The target is a Young's modulus of 490 GPa, within 10 GPa, among 15 crystals that contain tungsten. The Young's modulus is obtained for one candidate at a time from PET-OMat-S calculations in UPET. The following table lists the formation energy of the candidates, taken from earlier calculations.

```
candidate   structure  formation energy (eV/atom)
TiWSi2           R-3m                        0.00
HfCrW2N2         P4mm                       -0.60
Ta3WMo3           R3m                       -0.14
W3MoN4          P-6m2                       -0.26
LuW6Sn6        P6/mmm                        0.21
CrWSi4           Cmmm                       -0.32
Ti6Co2NiW3       Cmmm                       -0.20
Fe5W3           Im-3m                        0.14
W5Ge3        P6_3/mcm                        0.33
V4WCN4           P3m1                       -0.89
Ti3Al2W3C4      P-3m1                       -0.50
Ta4WCN4          P3m1                       -0.86
TaNbWSi6           P2                       -0.43
CoIrW6           Pm-3                        0.08
WSiGe            Fdd2                        0.02
```

In earlier results for crystals that contain tungsten, the formation energy and the Young's modulus mostly move in opposite directions: a higher formation energy goes with a lower Young's modulus. This is used to select candidates.

A first calculation for Ti6Co2NiW3 yields 153 GPa. As the value falls short of the target, the next candidate is chosen with a lower formation energy. This is V4WCN4 (-0.89 eV/atom), which yields 540 GPa. A straight line through the last two results puts the target at a formation energy of about -0.80 eV/atom. Ta4WCN4 comes nearest among those left, at -0.86 eV/atom. It gives 490 GPa. Having reached the target after three runs, the search ends with this crystal.